## Searching crystals of space group I-4 for a given effective hole mass

For 12 crystals of space group I-4 I look for an effective hole mass of 0.852 mₑ, allowing 0.080 mₑ. The effective hole mass is calculated in GPAW 26.7.0 with PBE, one candidate after another. Earlier calculations give the following values of minimum direct gap for the candidates.

| candidate | minimum direct gap (eV) |
|---|---|
| Al2CuAgS4 | 1.5 |
| SiCO4 | 7.1 |
| CaGa2Se4 | 2.2 |
| SiGeS4 | 2.5 |
| AlGaCdTe4 | 1.5 |
| Cu2SiPbSe4 | 1.1 |
| AlIn4P5 | 0.9 |
| AlTlCdTe4 | 0.5 |
| HfSnS4 | 1.5 |
| Ca2WMoO8 | 3.6 |
| Zr2HfTiO8 | 3.5 |
| AlInCdTe4 | 1.3 |

For crystals of space group I-4, earlier results show that a larger effective hole mass mostly comes with a larger minimum direct gap. This guides my choice among the candidates.

I start with Ca2WMoO8 and obtain 2.259 mₑ.

The value exceeds the target. Next comes Cu2SiPbSe4, with a smaller minimum direct gap of 1.1 eV, and it gives 0.577 mₑ.

That is too low, so I turn to a crystal with a larger minimum direct gap: Al2CuAgS4, whose minimum direct gap is 1.5 eV. It gives 0.870 mₑ.

This is the crystal I was looking for.